## Finding a crystal with a chosen band gap among crystals of space group Cmm2

We want a crystal with a band gap of 0.5 eV, give or take 0.1 eV, from a set of 10 crystals of space group Cmm2. Each candidate gets its own LDA calculation in FLEUR MaX-R8.1. All structures had been relaxed with r2SCAN before these calculations.

The table below gives the mean atomic mass of each candidate, which is known beforehand.

| candidate | mean atomic mass (u) |
|---|---|
| AlGaIn2As2P2 | 67.27 |
| HfGeSn2O8 | 51.38 |
| ZrGeSn2O8 | 44.11 |
| NbMo | 94.43 |
| Zn3CdTe2S2 | 78.48 |
| Si2GeSnO8 | 31.29 |
| Zr2Ta5NbSi4 | 107.70 |
| SiGeSn2O8 | 38.84 |
| TiGeSn2O8 | 40.49 |
| Zr2HfTa5Si4 | 114.84 |

Among crystals of space group Cmm2, a higher mean atomic mass has mostly gone with a smaller band gap in earlier results. That guides the choice here.

The first candidate is Zr2Ta5NbSi4. Its band gap comes out at 0.0 eV. The last result sits below the target. Next comes NbMo, with its lower mean atomic mass of 94.43 u, and it gives 0.0 eV. That is too low, so next is a crystal with a lower mean atomic mass. This is Zn3CdTe2S2, at 78.48 u, and it gives 0.5 eV. This crystal meets the target, and we stop.